The task: find, among 8 crystals that contain sulfur, a crystal whose isotopically pure lattice thermal conductivity at 300 K equals 2.19 W/(m K) to within 0.40 W/(m K). r2SCAN calculations in the unnamed plane-wave code handle one candidate at a time. Earlier calculations give the transverse speed of sound of each candidate, as the following table lists.

```
candidate	structure	transverse speed of sound (km/s)
Zn3TeS2	P3m1	2.54
SnS2	Fd-3m	2.64
MgCdSeS	Pmm2	2.09
Cd2HgS3	P3m1	1.70
ZnCdSeS	Pmm2	2.12
CdHgSeS	Pmm2	1.51
CdS	wurtzite	1.89
MgHg4S5	I-4m2	1.56
```

Among crystals that contain sulfur, a higher transverse speed of sound mostly goes with a higher isotopically pure lattice thermal conductivity at 300 K, according to earlier results. This guides our choice of candidates.

1. The first candidate is CdS, and its isotopically pure lattice thermal conductivity at 300 K comes out as 15.52 W/(m K).
2. We need a lower transverse speed of sound and take CdHgSeS, with 1.51 km/s. It returns 1.18 W/(m K).
3. Fitting a straight line to the last two results places the target at a transverse speed of sound of about 1.54 km/s. MgHg4S5, at 1.56 km/s, is the closest of those left, and its result is 1.07 W/(m K).
4. The result for MgHg4S5 moves away from the target, against the rule of thumb, so the transverse speed of sound is not all that counts. The search continues. Since the value is too low, we choose Cd2HgS3, with a higher transverse speed of sound of 1.70 km/s, and obtain 2.29 W/(m K).

With this the target 2.19 W/(m K) is reached, and this crystal is our answer. The search uses four runs.